Here we want to know what strain along [001] under uniaxial stress brings the maximum zone-centre phonon frequency without LO shift of HfSiO4 (I4_1/amd) to 953 cm⁻¹, within a tolerance of 1 cm⁻¹. Each step is a calculation with SevenNet-l3i5 using SevenNet. You cannot pick any value you like here. Runs are possible at 0, +0.5, +1 and +1.5 %, and at no other settings.

Our first try is at +1 %, and it gives 957 cm⁻¹. That is too high. With only one run, we do not yet know which way to go, so a second run is made at +1.5 %. It gives 953 cm⁻¹. That is within the tolerance of the target, so the search is finished.